The question is at which pressure the band gap of HfSi2GeO8 (Pmmm) reaches 1.90 eV, within 0.01 eV. Calculations with PW91 in Quantum ESPRESSO 7.5 answer it. Before these calculations, the geometries were relaxed with r2SCAN. Calculations are available only at 0, 5, 10 and 20 GPa, so the answer must be chosen from these settings.

Starting at 0 GPa gives 1.84 eV. The opening run, at the outermost setting, returned a value that is too low. The remaining candidates all lie on one side of it, so 5 GPa follows, with a result of 1.90 eV. This agrees with the target of 1.90 eV within the tolerance, so the search ends after two runs.